# ZnO (zinc blende): reaching a target density by varying the pressure

Question: at which pressure does the density of ZnO (zinc blende) reach 5.456 g/cm³, within 0.020 g/cm³? Calculations with CHGNet 0.3.0 in the chgnet package answer it. Runs are available only at 0, 3, 6, 9 and 12 GPa.

Starting at 3 GPa gives 5.579 g/cm³.

The value so far is too high. Since pressure raises the density, the next setting is 0 GPa. It gives 5.446 g/cm³. This meets the target of 5.456 g/cm³. No further runs.